Biaxial strain in the (0001) plane as a control parameter for the density of Si2Ge3 (R3m)

At which biaxial strain in the (0001) plane does the density of Si2Ge3 (R3m) come to 4.38 g/cm³, within 0.01 g/cm³? This is determined from Tersoff calculations carried out in LAMMPS. Runs can be performed at -2.4, -1.6, -0.8 and 0 % and at no other settings.

A first calculation at 0 % gives 4.23 g/cm³. The current value is too low. It is known that stretching a crystal usually lowers its density. The search therefore moves to -0.8 %, which yields 4.28 g/cm³. A linear estimate from the last two runs gives about -2.40 %. Since -2.4 % is the nearest available setting, it is used next, yielding 4.39 g/cm³. The result is within the tolerance, so the search is complete after three runs.